# Finding a crystal with a given minimum direct gap among crystals of three elements

The question is which of 9 crystals of three elements reaches a minimum direct gap of 0.7 eV, to within 0.1 eV. Each candidate is calculated separately with PBE+D4, using CP2K. Before these calculations, the structures had been relaxed with PBE+D3(BJ), which is a different method. We already know the mean atomic mass of each candidate. These values are listed here.

```
candidate        mean atomic mass (u)
AlBN2 (Amm2)                    16.45
Si2AsP (Cm)                     40.52
CdSbSe3 (C2/m)                  94.22
AlB3N4 (Imm2)                   14.43
AlB3P4 (Imm2)                   22.91
Ga4TeSe3 (P3m1)                 80.43
MgZnBr4 (P2/m)                  68.22
GaTeCl (Pnnm)                   77.59
AlB5N6 (R32)                    13.76
```

Earlier results for crystals of three elements show that those with a higher mean atomic mass mostly have a smaller minimum direct gap. This rule guides the choice of the next candidate. We start with AlB3N4, which gives 3.1 eV. Too high. Following the rule of thumb, we pick MgZnBr4, with a higher mean atomic mass of 68.22 u. The result is 3.4 eV. Here the rule of thumb fails. The result for MgZnBr4 moved away from the target, so the mean atomic mass is not the whole story. We keep searching. To lower the result, we choose a higher mean atomic mass. The candidate CdSbSe3 (94.22 u) gives 0.6 eV. This matches the target of 0.7 eV within the tolerance, so this crystal is the one we are looking for.